Which of the 12 crystals of space group P-6m2 has a density of 8.3 g/cm³? A result within 0.4 g/cm³ is accepted, and the density is obtained for each candidate separately from SevenNet-0 calculations in SevenNet. The following table gives the known mean atomic mass of every candidate.

```
candidate,mean atomic mass (u)
BeIn2P2S,55.44
TiGeO4,30.75
Ta2VN3,75.81
TaW2N3,98.44
CrNi3,57.02
Co3Ge2,64.41
La2ScAlO6,44.58
ScAlIn2O6,39.76
GaFe6Bi,76.72
KZn4AsO3,47.06
Ta2SeC,113.22
HfWC2,96.59
```

The selection is guided by earlier results for crystals of space group P-6m2, in which a higher mean atomic mass mostly accompanies a higher density.

The search is begun with HfWC2, for which 13.7 g/cm³ is obtained. Since the result exceeds the target, the next candidate should have a lower mean atomic mass. Co3Ge2 is chosen (64.41 u), and 8.2 g/cm³ is obtained. This crystal meets the target within the tolerance, and no further candidates are examined after two runs.